# Screening crystals of three elements for a given band gap

We search 10 crystals of three elements for a band gap of 2.651 eV, within 0.100 eV. Each candidate is calculated in turn with r2SCAN in VASP. The geometries come from an earlier relaxation with PBE.

We already know the mean atomic mass of every candidate. The values are listed here.

| candidate | mean atomic mass (u) |
|---|---|
| Si3SnO8 (P3m1) | 28 |
| Ga3AlN4 (P3m1) | 37 |
| Ti5CN4 (R-3m) | 31 |
| Pt2SiGe (Pmn2_1) | 123 |
| In2Ag3Sn2 (C2/m) | 113 |
| AlIn3As4 (R3m) | 84 |
| Li2AgF3 (C2/m) | 30 |
| Cd3HgTe4 (Pm) | 131 |
| AlIn3N4 (R3m) | 53 |
| Ga5Sb2As3 (R3m) | 82 |

Among crystals of three elements, earlier results link a higher mean atomic mass to a smaller band gap in most cases. This guides the search. In2Ag3Sn2 is calculated first. It gives 0.000 eV. The result is too low. We turn to a lower mean atomic mass and choose Ga3AlN4 (37 u). It yields 2.574 eV. This is the crystal that was looked for. The search took two runs.